**WSi2 (P6_222): determination of the biaxial strain in the (11-20) plane required for a specified strain normal to the plane**

The task is to find the biaxial strain in the (11-20) plane at which the strain normal to the plane of WSi2 (P6_222) reaches -1.0 %, to within 0.1 %. Calculations with PET-MAD-S 1.6 in UPET 0.3.1 are used to answer it. Calculations can only be run at the following settings: -2, -1, +1 and +2 %.

The first run, at -2 %, gives 1.0 %.

It is known that a crystal that is stretched in a plane usually gets thinner across it. As the present value is too high, the next run uses -1 %, which returns 0.5 %.

The last two runs, joined by a straight line, point to about +2.0 %. The run at +2 %, the nearest available, gives -1.0 %.

The value falls within tolerance, which concludes the search after three runs.